I want to find, among 8 crystals of space group R3m that contain bromine, one with a Debye temperature of 172.6 K within 4.0 K. Each candidate is calculated separately with PBEsol in VASP 6.6.1. From earlier calculations, the candidates have the following mean nearest-neighbour distances.

| candidate | mean nearest-neighbour distance (Å) |
|---|---|
| RbBrO3 | 1.95 |
| K2BrClO6 | 1.84 |
| MnInBr3 | 2.71 |
| K2IBrO6 | 1.98 |
| Rb2IBrO6 | 2.01 |
| KBrO3 | 1.92 |
| CsGeBr3 | 2.88 |
| CsBrO3 | 1.98 |

I choose using a trend from earlier results for crystals of space group R3m that contain bromine: where the mean nearest-neighbour distance is larger, the Debye temperature is mostly lower.

My first choice is Rb2IBrO6, which gives 235.2 K. To bring the value down I need a larger mean nearest-neighbour distance, so I calculate MnInBr3 (2.71 Å) and find 175.0 K. This is the crystal I was looking for, found after two runs.